Finding the biaxial strain in the (0001) plane that gives PdPt3Se8 (R-3) a chosen density

The question here is at which biaxial strain in the (0001) plane the density of PdPt3Se8 (R-3) reaches 8.90 g/cm³, within 0.01 g/cm³. We answer it with PET-OMat-S calculations in UPET. Keep in mind that calculations can be run only at 0, +0.8, +1.6 and +2.4 %, so the answer has to be one of these settings.

A first run at 0 % yields 9.00 g/cm³.

The result so far is too high, and stretching a crystal usually lowers its density. On that basis the search continues with +0.8 %, which returns 8.95 g/cm³.

A linear estimate from the last two runs puts the target near +1.60 %. We run at +1.6 %, the closest setting available, and get 8.90 g/cm³.

With this result inside the tolerance, the search is complete. It took three runs in total.